### Picking a crystal from crystals that contain chlorine to match a set elastic constant C33

Question: which of these 12 crystals that contain chlorine reaches an elastic constant C33 of 91.22 GPa, within 3.00 GPa? I answer it by calculating candidates one by one with r2SCAN in VASP.

The table below shows the formation energy for every candidate, taken from earlier calculations.

```
candidate    structure  formation energy (eV/atom)
K2NiCl4         P4/mmm                     -1.6166
RbClO3             R3m                     -0.8386
KPb2PCl2         P-6m2                     -1.0745
Mg4AsCl5         P-62m                     -1.6777
ThNCl           P4/nmm                     -2.4683
Cu2HgCl4         I-42m                     -0.6273
Mg4AsBr3Cl2      P-62m                     -1.5448
CsClO3             R3m                     -0.8530
K2PdCl4         P4/mmm                     -1.6101
KTlCl2           P-3m1                     -1.6682
K2PtCl4         P4/mmm                     -1.5672
KClO3              R3m                     -0.8279
```

Among crystals that contain chlorine, a higher formation energy has mostly gone with a lower elastic constant C33 in earlier results, and this guides my choice.

I begin with K2PtCl4 and get an elastic constant C33 of 25.97 GPa. To bring the value up I need a lower formation energy, so I calculate ThNCl (-2.4683 eV/atom) and find 104.07 GPa. The result is above the target. Next I try Mg4AsCl5, whose formation energy is higher (-1.6777 eV/atom), and obtain 90.78 GPa. This crystal is the answer, and I need no further candidates.